Here we search 8 films that contain selenium for a work function of 3.354 eV, allowing 0.060 eV either way. Every calculation is a PBEsol run in VASP, made for one candidate before moving on.

We begin with the mean nearest-neighbour distance of each candidate, known from previous calculations and set out below.

```
candidate       crystal structure                     film  mean nearest-neighbour distance (Å)
Ni2SeS(11-20)               P-6m2                    7.0 Å                                 2.22
LaYSe2(110)                     –    8 Å, Y at the surface                                 2.87
TlNi2Se2(101)              I4/mmm                    3.7 Å                                 2.43
HfSe(11-20)               WC type                    8.7 Å                                 2.65
PdTeSe(11-20)                P3m1                    7.9 Å                                 2.55
Ni2TeSe(11-20)                  –   8 Å, Se at the surface                                 2.44
CoPtSeO(11-20)                R3m                    9.2 Å                                 2.00
W2SeO3(100)                     –  10 Å, Se at the surface                                 2.04
```

Among films that contain selenium, a larger mean nearest-neighbour distance has mostly gone with a smaller work function in earlier results, and this guides which candidate to try. Take CoPtSeO(11-20) first. Its calculated work function is 5.147 eV. Too high, so a larger mean nearest-neighbour distance is wanted. We take HfSe(11-20) (2.65 Å), which yields 3.596 eV. To bring the value down, we move to LaYSe2(110), whose mean nearest-neighbour distance of 2.87 Å is larger. Its result is 3.043 eV. After three runs, the position is as follows. The search rule and the values already obtained place the wanted mean nearest-neighbour distance between 2.65 Å and 2.87 Å, yet no remaining candidate lies within those limits. The nearest we came was HfSe(11-20), with 3.596 eV.